Density of FeNi2Pt (Pmmm) as a function of biaxial strain in the (001) plane

The question considered here is at which biaxial strain in the (001) plane the density of FeNi2Pt (Pmmm) reaches 12.071 g/cm³, to within 0.020 g/cm³. It is answered by calculations with MACE-MPA-0 in MACE. The available settings are restricted to -0.8, 0, +0.8 and +1.6 %, and no intermediate values can be computed.

The search begins at 0 %, where the value obtained is 12.176 g/cm³.

At this stage the result is too high. It is known that stretching a crystal usually lowers its density, and the search therefore moves to +1.6 %, where the value is 11.951 g/cm³.

Drawing a straight line through the two most recent results, one expects the target at roughly +0.75 %. At +0.8 %, the nearest setting to this, the value is 12.066 g/cm³.

This result agrees with the target of 12.071 g/cm³ within the tolerance, and the search ends after three runs.